## Worked example: choosing from films with (110) faces by electron affinity

We are given 9 films with (110) faces and wish to find one whose electron affinity lies within 0.08 eV of 3.91 eV. The electron affinity is computed for a single candidate at a time, with PBEsol+D3(BJ) in SIESTA. From earlier calculations, the band gap of each candidate is already known, as listed below.

```
candidate	crystal structure	film	band gap (eV)
HgS(110)	zinc blende	4.2 Å	1.573
ZnSe(110)	zinc blende	12.0 Å	1.934
InSb(110)	–	9 Å, Sb at the surface	0.786
CaSO4(110)	F-43m	6.0 Å	5.404
In2SbP(110)	–	9 Å, P at the surface	0.607
ZnO(110)	rock salt	12.1 Å	0.165
MgO(110)	rock salt	10.5 Å	2.087
In2SbAs(110)	–	9 Å, As at the surface	0.735
MgZnO2(110)	P4/mmm	8.5 Å	1.531
```

Earlier results for films with (110) faces show that those with a larger band gap mostly have a smaller electron affinity. We use this to guide the choice.

Take HgS(110) first. Its calculated electron affinity is 4.03 eV. The result is above the target. The next candidate should have a larger band gap, and ZnSe(110), at 1.934 eV, gives 3.92 eV. With this result we have found the crystal sought, and the search ends.